This section shows how the biaxial strain in the (001) plane needed for a mean nearest-neighbour distance of 1.9952 Å in ZrHf2TiO8 (I-42m) can be found by calculation. We accept a deviation of 0.0020 Å and use MACE-MPA-0 in MACE 0.3.16. The available settings are limited to 0, +1, +2 and +3 %, and the answer must be sought among these.

A first calculation is made at +3 %. The result is 2.0171 Å.

The value so far is too high. We know that stretching a crystal usually moves its atoms apart, so the next setting to try is +1 %. It gives 1.9954 Å.

This is within the tolerance of the target, so the search ends here after two runs.